# Solving for the pressure at which TiB2 (P6/mmm) reaches a target density

At which pressure does the density of TiB2 (P6/mmm) come to 4.54 g/cm³, within 0.01 g/cm³? We answer this with MS2 calculations in VASP 6.6.1. Only the following settings can be computed: 0, 2.5, 5 and 7.5 GPa.

First run: at 5 GPa, the value is 4.62 g/cm³. The value so far is too high. We know that pressure raises the density. The next setting is therefore 0 GPa. It gives 4.54 g/cm³. The target of 4.54 g/cm³ is met within the tolerance. The search stops here.